Here, 12 crystals of space group Pmn2_1 are candidates, and the task is to find one whose formation energy is −0.50 eV/atom, within 0.10 eV/atom. Formation energy is calculated for each in turn with PBEsol in VASP 6.6.1.

Below, the known mean atomic mass is given for each candidate.

```
candidate	mean atomic mass (u)
LaY2AlO6	44
La2SeSO	81
LiGaS2	35
MnFeNi2P2	48
Cd2TeS	96
LiYTi2O6	29
In2AsP	84
CoNiB2	35
Ca3MgOF6	25
Hf2SiC	99
Zr2SiGe	71
In2TeS	97
```

The choice is guided by earlier results for crystals of space group Pmn2_1: those with a higher mean atomic mass mostly have a higher formation energy. For the first candidate, LiGaS2, the result is −0.95 eV/atom. LaY2AlO6 follows, as its mean atomic mass of 44 u is higher and the last result was too low. The result is −3.29 eV/atom. Contrary to the rule of thumb, the value for LaY2AlO6 is further from the target, so more than mean atomic mass matters. The search proceeds. Since the result is too low, Hf2SiC is chosen for its higher mean atomic mass (99 u). It gives −0.55 eV/atom. The search is complete, since this crystal's result is within the tolerance.